## Finding the thickness of a film with (100) faces that gives WMoSi4 (Cmmm) a target density of states near the Fermi level

At which thickness of a film with (100) faces does the density of states near the Fermi level of WMoSi4 (Cmmm) come to 0.444 states/eV per atom, within 0.010 states/eV per atom? To answer this, PBEsol calculations are run in VASP at several settings. Before these calculations, the structures had been relaxed with a different method, LDA. Only the settings 4.5, 6.7, 9 and 11.2 Å can be computed.

A first run is made at 4.5 Å. It gives 0.719 states/eV per atom. The first run used the setting at one end of the available range, and its result was too high. Only settings on one side of it remain, so the next run uses 6.7 Å, which gives 0.615 states/eV per atom. Since the result moved toward the target but fell short, the next setting is 11.2 Å, further in the same direction. It gives 0.417 states/eV per atom. The target lies between the results at 6.7 Å and 11.2 Å, so the next run is at 9 Å, between the two. It gives 0.442 states/eV per atom. The search is complete after four runs, because this value is within the tolerance.